The task is to find the pressure at which MgZnO2 (P3m1) has a mean nearest-neighbour distance of 1.93 Å, within 0.01 Å. The runs use PBEsol in VASP 6.6.1. Results can be obtained for 0, 2.5, 5 and 10 GPa, and for no other settings.

A first calculation at 5 GPa yields 1.95 Å.

Next step: 10 GPa, chosen because the value is too high and pressure usually brings the atoms closer together. This run gives 1.93 Å.

That result is close enough to the target of 1.93 Å, and the search stops after two runs.